The question addressed here is which thickness of a film with (11-20) faces yields a work function of 4.63 eV for RuRe (R-3m), within 0.01 eV. It is answered by PBEsol calculations in VASP. The set of settings for which runs are possible is limited to 5.4, 6.8, 8.1 and 9.5 Å.

The initial run is performed at 6.8 Å and gives 4.58 eV. With the value too low and the direction of change not yet known, a second setting, 8.1 Å, is tried. This gives 4.51 eV.

The last change moved the result away from the target. The setting is therefore changed in the opposite direction, to 5.4 Å, which gives 4.64 eV. This result meets the target within the tolerance. The search was accordingly concluded, three runs having been made in all.